Task: among 9 crystals that contain niobium, find one whose mean nearest-neighbour distance is 2.5649 Å, within 0.0300 Å. Candidates are computed one after another. We use PET-OMat-S in UPET 0.3.1.

The mean atomic mass is known for all candidates. The table gives it.

\begin{tabular}{lr}
\hline
candidate & mean atomic mass (u) \\
\hline
Nb3AlNiMo3 (Pmm2) & 81.53 \\
NbAl3Mo4 (P4/mmm) & 69.71 \\
Nb8Cr (I4/mmm) & 88.36 \\
ZrNbF6 (Fm-3m) & 37.26 \\
Nb5Te4 (I4/m) & 108.33 \\
Ti2TaNb3N6 (Cm) & 53.29 \\
NbVIr2O8 (Pmmm) & 54.69 \\
YNbFe4 (F-43m) & 67.53 \\
Li2NbVSe6 (P4/m) & 63.16 \\
\hline
\end{tabular}

We limit the rule to crystals that contain niobium. For these, earlier results show that a higher mean atomic mass mostly means a larger mean nearest-neighbour distance. The next candidate is chosen accordingly. We start with YNbFe4. The result is 2.6205 Å. This is too high. So a crystal with a lower mean atomic mass comes next. That is NbVIr2O8, with a mean atomic mass of 54.69 u. It gives 1.9957 Å. Draw a straight line through the last two points. It meets the target near a mean atomic mass of 66.39 u. Li2NbVSe6 is closest, at 63.16 u, and yields 2.5755 Å. That is the crystal we wanted. The search took three runs.